**Setting the net spin moment per atom of FeCuTeO (P4/nmm) by adjusting the biaxial strain in the (001) plane**

The question here is at which biaxial strain in the (001) plane the net spin moment per atom of FeCuTeO (P4/nmm) reaches 0.943 μB, to within 0.005 μB. We answer it with rev-vdW-DF2 calculations in VASP. Only the settings -1.2, 0, +1.2 and +2.4 % are available for runs.

At 0 %, the first value obtained is 0.872 μB.

Too low, then, and with one run there is no telling which direction helps. A run at +2.4 % follows and yields 0.940 μB.

That is close enough to the target of 0.943 μB, and the search stops after two runs.